Which of these 10 crystals of space group P6_3mc has an effective hole mass of 0.324 mₑ, to within 0.060 mₑ? We work through them one at a time with PBE in Quantum ESPRESSO.

For each candidate, the minimum direct gap is known from earlier calculations and is given in the following table.

```
candidate  minimum direct gap (eV)
CaHClO                        5.28
ZrSi2C3                       0.67
MgZn2O3                       1.36
GeSiC2                        3.20
SiPbC2                        0.64
Ba3GaPO7                      3.33
ZnHgS2                        0.35
Ba3AlPO7                      3.38
MgCd2S3                       1.57
Ba3BPO7                       3.45
```

Earlier results for crystals of space group P6_3mc show that those with a larger minimum direct gap mostly have a larger effective hole mass. We use this to guide the choice among the candidates.

We start with MgCd2S3, which gives 0.464 mₑ. Above target, so we go to MgZn2O3, whose minimum direct gap is smaller at 1.36 eV. Result: 0.680 mₑ. The result for MgZn2O3 moved away from the target, against the rule of thumb, so the minimum direct gap is not all that counts. We carry on with the search. To bring the value down we choose a smaller minimum direct gap: ZrSi2C3 has 0.67 eV and gives 0.312 mₑ. That is within the tolerance, so this is the crystal we were looking for.